## Setting strain along [0001] under uniaxial stress for a target c-axis Drude plasma energy in MoP (WC type)

Which strain along [0001] under uniaxial stress gives MoP (WC type) a c-axis Drude plasma energy of 6.175 eV? The tolerance is 0.007 eV. Runs with PBEsol in GPAW 26.7.0 settle this. Only the settings -0.8, 0, +0.8 and +1.6 % are available for runs.

The first run, at 0 %, gives 6.094 eV.

This is too low. One run does not show which way to go. A second run at -0.8 % gives 6.033 eV.

A straight line through the two latest points reaches the target at roughly +1.06 %. The setting +0.8 % comes closest. The run there gives 6.127 eV.

By a linear estimate, the target lies near +1.62 %. The next run uses +1.6 %, which is nearest. It gives 6.173 eV.

This lies within the tolerance, and the search ends.